At what biaxial strain in the (11-20) plane does the density of BaTiO3 (R3m) reach 6.03 g/cm³, within 0.02 g/cm³? Calculations with PBEsol in CP2K answer this question. The available runs are limited to -1.6, -0.8, 0, +0.8 and +1.6 %.

We begin at 0 %. The result is 5.95 g/cm³. At this stage the value is too low. Because stretching a crystal usually lowers its density, the search moves to -0.8 %. The result is 6.02 g/cm³. The result falls within the tolerance around the target. The search is complete after two runs.